At which share of As replaced by Sb does the lattice parameter a of Ga4As3P (P-43m) reach 5.9406 Å, within 0.0200 Å? We answer this with PBEsol calculations in VASP. The available runs cover 0, 33.3, 66.7 and 100 % and no other settings.

A first run at 0 % yields 5.6035 Å. Run one was made at the edge of the available settings. Its value was too low, which leaves settings on one side only. Setting 66.7 % comes next and gives 5.8322 Å.

The straight line through the last two results meets the target at roughly 98 %. Running at the nearest setting, 100 %, gives 5.9424 Å. The result is close enough to 5.9406 Å, and no further runs are needed.

Every run described above appears in the following table, in order of execution.

```
share replaced (%),a (Å)
0,5.6035
66.7,5.8322
100,5.9424
```